Which of 13 crystals that contain tellurium has a volume per atom of 22.8 Å³, within 0.5 Å³? The volume per atom is calculated with MACE-MPA-0 in MACE 0.3.16, one candidate at a time. The candidates and their known mean atomic mass:

```
candidate,mean atomic mass (u)
Ga2Tl2Te3Se (Cmcm),126
MgPb2TeO6 (Fm-3m),66
ZrTeO (half-Heusler),78
TiTeO (P3m1),64
Al2In6Te7S (Amm2),104
LiAuTe4 (P2/c),119
NbTe2 (C2/m),116
Lu2GeTe (I-42d),138
Zn2Cd2Te3Se (R3m),102
BaZnTeSe (R3m),102
ScAuTeS (R3m),100
CuBiTeO (P4/nmm),104
InCuTe2 (C2/m),108
```

Guide for the choice: in earlier results for crystals that contain tellurium, the volume per atom was mostly larger where the mean atomic mass was higher.

First run: ScAuTeS, giving 29.5 Å³.

The result is above the target. We move to a lower mean atomic mass and take ZrTeO (78 u), which gives 22.5 Å³.

This crystal matches the target value 22.8 Å³, so the search stops after two runs.